Which of 13 crystals of two elements has a band gap of 3.4 eV, within 0.2 eV, is determined by calculating the band gap for one candidate at a time with PBEsol in VASP 6.6.1. The crystal structures had been relaxed beforehand with r2SCAN. Each candidate is listed below with its known mean atomic mass.

```
candidate   structure  mean atomic mass (u)
CaCl2            Pnnm                 36.99
MgO          wurtzite                 20.15
RbF         rock salt                 52.23
BiS2             C2/m                 91.03
TiO2           P2_1/c                 26.62
CaPb3      Cu3Au type                165.42
AgCl             Cmcm                 71.66
NbO             Pm-3m                 54.45
Nb3Ge           Pm-3n                 87.84
ZnF2           rutile                 34.46
MgS2             R-3m                 29.48
Ta3Ge           Pm-3n                153.87
Ta2Se3         P2_1/m                119.76
```

Earlier results for crystals of two elements show that those with a higher mean atomic mass mostly have a smaller band gap. For crystals of two elements, this is used to guide the choice.

The search starts with TiO2, which gives 2.2 eV. A lower mean atomic mass is sought because the last value is too low. The candidate MgO (20.15 u) is taken and gives 3.4 eV. This is the crystal that was looked for. The search is concluded after two runs.